### Choice of pressure for a target volume per atom of LaFeAsO (P4/nmm)

The aim is to find the pressure at which the volume per atom of LaFeAsO (P4/nmm) reaches 15.91 Å³, within 0.10 Å³. Calculations with PBEsol in VASP 6.6.1 are used. The available settings are limited to 0, 5, 10 and 20 GPa.

At 0 GPa, the first run yields 16.68 Å³.

The current value is too high, and pressure lowers the volume per atom. The search therefore moves to 10 GPa, which yields 15.36 Å³.

A linear estimate from the last two runs gives about 5.8 GPa. The closest setting available is 5 GPa, which yields 15.96 Å³.

This is within tolerance of the target, 15.91 Å³, and the search ends after three runs.

Summary of all runs in order of execution:

```json
[
  {"pressure (GPa)": 0, "volume per atom (Å³)": 16.68},
  {"pressure (GPa)": 10, "volume per atom (Å³)": 15.36},
  {"pressure (GPa)": 5, "volume per atom (Å³)": 15.96}
]
```